The aim is to identify, among 15 crystals that contain bismuth, one with a minimum direct gap of 2.650 eV within 0.100 eV. The candidates are calculated one after the other with PBE in GPAW. Earlier calculations provide the volume per atom for every candidate. These values are collected in the following table.

| candidate | structure | volume per atom (Å³) |
|---|---|---|
| InBiO3 | Pnma | 14.151 |
| NaBiI2F2 | P4mm | 27.155 |
| CaSnBi2O6 | R-3 | 15.574 |
| SnPbBi2O6 | R-3 | 16.992 |
| NaBiO2 | P4mm | 16.878 |
| YAl2BiO6 | I-42m | 10.701 |
| LaTiBiO6 | P312 | 14.671 |
| BiSbTe3 | C2 | 35.658 |
| B3BiO6 | C2 | 12.320 |
| BiF3 | Fm-3m | 12.077 |
| LuAl2BiO6 | R3 | 10.938 |
| NaBiSeS | I4_1md | 25.535 |
| Cs4TaBiF12 | P-3m1 | 23.820 |
| Na2Bi2TeS3 | Cm | 26.659 |
| NaBiTe2 | R-3m | 33.550 |

For crystals that contain bismuth, a larger volume per atom has mostly been found to go with a smaller minimum direct gap in earlier results, and the choice of the next candidate is guided accordingly. For the first candidate, NaBiO2, the calculation gives 1.556 eV. Since the value falls short of the target, a candidate with a smaller volume per atom is chosen, namely YAl2BiO6 (10.701 Å³). The calculation yields 2.685 eV. Since this value lies within the tolerance, the crystal is identified as the one that was sought, two runs having been made in all.